The question is which of 10 crystals that contain tin reaches a maximum zone-centre phonon frequency without LO shift of 522.19 cm⁻¹, give or take 20.00 cm⁻¹. Each candidate gets its own MACE-MPA-0 calculation in MACE 0.3.16.

For each candidate, the volume per atom is already known from earlier calculations, as shown in the table.

```
candidate	volume per atom (Å³)
MgZn2SnO4 (P3m1)	13.8
Mn2FeSn (Ama2)	14.2
InCoSn2 (P-6m2)	22.4
Ge3Sn9O16 (C222)	15.7
Ni3Ag3Sn2 (P-6m2)	16.1
SrTi2SnO6 (Fm-3m)	12.3
CuSnAs2 (I-42d)	24.8
Ca3SnO (Pm-3m)	23.1
BaCaSn2O6 (Amm2)	14.2
LaTiAlSnO6 (F-43m)	11.7
```

For crystals that contain tin, a larger volume per atom has mostly gone with a lower maximum zone-centre phonon frequency without LO shift in earlier results, so that's a useful guide here.

1. We begin with Ca3SnO and get a maximum zone-centre phonon frequency without LO shift of 273.17 cm⁻¹.
2. Since the result is below the target, we pick Ni3Ag3Sn2 with its smaller volume per atom of 16.1 Å³. That gives 184.65 cm⁻¹.
3. So Ni3Ag3Sn2 took us further from the target, even though volume per atom said otherwise. Volume per atom is only a rough guide, and the search continues. Since the result is below the target, we pick LaTiAlSnO6 with its smaller volume per atom of 11.7 Å³. That gives 768.70 cm⁻¹.
4. A straight line through the last two results puts the target at a volume per atom of about 13.6 Å³. The closest remaining candidate is MgZn2SnO4, at 13.8 Å³, and it gives 534.65 cm⁻¹.

So the search stops here: this crystal is the one, found after four runs.